## Finding the shear strain between [001] and [110] at which InP (zinc blende) reaches a target mean nearest-neighbour distance

At what shear strain between [001] and [110] is the mean nearest-neighbour distance of InP (zinc blende) equal to 2.539 Å, within 0.002 Å? We answer with PBEsol+D3 runs in SIESTA. The search is restricted to 0, +2.25, +4.5 and +6.75 %, since no other settings can be run.

Run 1, at +4.5 %, gives 2.529 Å. Too low. A single run does not tell the direction, so we try +6.75 % as well and get 2.523 Å. Drawing a straight line through the last two points puts the target near +0.7 %. We run the nearest setting, 0 %, and get 2.544 Å. A linear estimate gives about +1.6 %. The nearest setting that can be run is +2.25 %. It gives 2.536 Å. Neither 0 % nor +2.25 % is within the tolerance, although 2.539 Å lies between their results. Of the two, +2.25 % is closer, with 2.536 Å. Straight-line interpolation puts the target at about +1.4 %.